The question was which of 11 crystals of four elements has a longitudinal speed of sound of 3.0 km/s, to within 0.1 km/s. I calculated the longitudinal speed of sound for one candidate at a time with r2SCAN+rVV10 in the unnamed plane-wave code. The table below gives the mean nearest-neighbour distance for each candidate, taken from earlier calculations.

| candidate | structure | mean nearest-neighbour distance (Å) |
|---|---|---|
| AlGaSbAs | R3m | 2.5029 |
| YAlInN3 | P3m1 | 2.2362 |
| ScAlIn2O6 | P-6m2 | 1.9965 |
| HfAl2SnO6 | P4/mmm | 1.9732 |
| Ba2TiPbO6 | Fm-3m | 2.1738 |
| Lu3ScAu4Sn4 | P-43m | 2.8185 |
| Ba2SiN2Cl2 | C2/m | 2.3603 |
| YScInN3 | P3m1 | 2.3134 |
| PbSbS2Br | C2/m | 2.7153 |
| Y4NiPt3Sb4 | P-43m | 2.7852 |
| SrCaZr2O6 | Cmmm | 2.1738 |

Earlier results for crystals of four elements show that those with a larger mean nearest-neighbour distance mostly have a lower longitudinal speed of sound, and I used that to guide the choice.

1. I started with ScAlIn2O6, which came out at 7.2 km/s.
2. With the result too high, I turned to PbSbS2Br, which has a larger mean nearest-neighbour distance (2.7153 Å), and obtained 3.0 km/s.

So this is the crystal in question, and the search ended after two runs.